Calculations with SevenNet-l3i5, performed with SevenNet, are used to establish at which pressure the density of AgAsSe2 (R-3m) comes to 6.540 g/cm³ within 0.010 g/cm³. The settings open to calculation are restricted to 0, 0.5, 1, 1.5 and 2 GPa.

A value of 6.444 g/cm³ results from the first run, at 0 GPa. Because the current result is too low and pressure raises the density, the search proceeds to 0.5 GPa. The value found there is 6.494 g/cm³. A linear estimate from the last two runs places the target at about 0.96 GPa. The run is therefore made at 1 GPa, the nearest available setting, and yields 6.543 g/cm³. This is within the tolerance, and the search ends.